Question: which of 11 crystals of three elements has a formation energy of -0.581 eV/atom, within 0.080 eV/atom? The formation energy is calculated with r2SCAN in VASP 6.6.1, one candidate at a time. The candidates and their mean nearest-neighbour distance, taken from earlier calculations:

| candidate | structure | mean nearest-neighbour distance (Å) |
|---|---|---|
| CaMg2Se3 | P-3m1 | 2.78 |
| NbBiTe4 | Imma | 2.86 |
| Rb2AgI3 | P-3m1 | 3.40 |
| CaWS4 | I4_1/a | 2.33 |
| Al7InN8 | Cmmm | 1.99 |
| CaAsP2 | C2/m | 2.42 |
| YInCo2 | Pmma | 2.60 |
| LaAuO2 | Pnnm | 2.12 |
| KPtF3 | cubic perovskite | 2.34 |
| SiGeO4 | F-43m | 1.62 |
| GeSn14C | F-43m | 2.61 |

Trend for crystals of three elements from earlier results: larger mean nearest-neighbour distance, mostly higher formation energy. The search follows this trend. KPtF3 is taken first. Result: -1.755 eV/atom. Below target, so the next choice is NbBiTe4, with a larger mean nearest-neighbour distance of 2.86 Å. It yields -0.296 eV/atom. A straight line through the previous two results gives a mean nearest-neighbour distance of about 2.76 Å for the target. Next is CaMg2Se3 (2.78 Å), the nearest remaining, with -1.725 eV/atom. The closest result was that of NbBiTe4, -0.296 eV/atom. By the computed values and the search rule, the wanted mean nearest-neighbour distance lies between 2.78 Å and 2.86 Å. The list of untried candidates contains none in this range, and the search ends here without a match.